Which of 9 crystals that contain lead has a maximum zone-centre phonon frequency without LO shift of 111 cm⁻¹, to within 20 cm⁻¹? We calculate the maximum zone-centre phonon frequency without LO shift for one candidate at a time, using WC in SIESTA 5.4.2. From earlier calculations we have the mean nearest-neighbour distance for each candidate. These values are shown below.

<table>
<tr><th>candidate</th><th>structure</th><th>mean nearest-neighbour distance (Å)</th></tr>
<tr><td>Pb2SO</td><td>R-3m</td><td>2.7107</td></tr>
<tr><td>ZnPbS2</td><td>R-3m</td><td>2.6579</td></tr>
<tr><td>Pb2SO</td><td>Pmma</td><td>2.6947</td></tr>
<tr><td>SnPbO3</td><td>P4mm</td><td>2.1494</td></tr>
<tr><td>TiZn2PbO6</td><td>R3</td><td>1.9726</td></tr>
<tr><td>BaCa2PbS</td><td>P4/mmm</td><td>2.9523</td></tr>
<tr><td>HgPb2Te3</td><td>P-3m1</td><td>3.1267</td></tr>
<tr><td>PbTe</td><td>rock salt</td><td>3.2344</td></tr>
<tr><td>Zn3PbTe4</td><td>P-43m</td><td>2.7150</td></tr>
</table>

Earlier results for crystals that contain lead show that mean nearest-neighbour distance and maximum zone-centre phonon frequency without LO shift mostly move in opposite directions, so that a larger mean nearest-neighbour distance tends to go with a smaller value of maximum zone-centre phonon frequency without LO shift. We use this to guide the choice among the candidates. The search opens with ZnPbS2, whose maximum zone-centre phonon frequency without LO shift is 279 cm⁻¹. We are above the target and therefore move to a larger mean nearest-neighbour distance. For BaCa2PbS, at 2.9523 Å, we find 329 cm⁻¹. With BaCa2PbS the value moved the wrong way, which shows that the mean nearest-neighbour distance is not the only thing that matters. We carry on. Since the result is too high, we choose PbTe, whose mean nearest-neighbour distance of 3.2344 Å is larger. The calculation gives 52 cm⁻¹. The straight line through the two latest results meets the target at a mean nearest-neighbour distance of about 3.1743 Å. Among the remaining crystals HgPb2Te3, with 3.1267 Å, is closest, and its result is 118 cm⁻¹. This crystal is therefore the one we were looking for.